### Mean nearest-neighbour distance of TiSiC2 (P-4m2) as a function of biaxial strain in the (110) plane

Calculations with PET-OMat-S in UPET were used to find the biaxial strain in the (110) plane that brings the mean nearest-neighbour distance of TiSiC2 (P-4m2) to 1.9573 Å within 0.0008 Å. The computed settings are restricted to -2, -1, 0, +1 and +2 %.

At 0 %, the first calculation yields 1.9526 Å.

The value obtained so far is too low, and stretching a crystal usually moves its atoms apart. The search therefore moved to +2 %, where the result is 1.9605 Å.

A linear estimate based on the last two runs gives about +1.2 %. Of the available settings, +1 % is closest. It yields 1.9568 Å.

With this result inside the tolerance, the search is complete. It required three runs.